### Searching over the biaxial strain in the (001) plane for a target volume per atom in Ti3NiSi4 (Pmc2_1)

In this example we ask at which biaxial strain in the (001) plane the volume per atom of Ti3NiSi4 (Pmc2_1) reaches 14.05 Å³, within 0.01 Å³. We answer the question with calculations using PET-MAD-S 1.6 in UPET. In the present case, a calculation can be run at -1, -0.5, 0, +0.5 and +1 % only.

At 0 %, the calculated value is 14.19 Å³.

The value so far is too high. We know that stretching a crystal usually gives it more volume, so the next setting to try is -1 %. It gives 14.06 Å³.

This lies within the tolerance, and we stop the search at this point.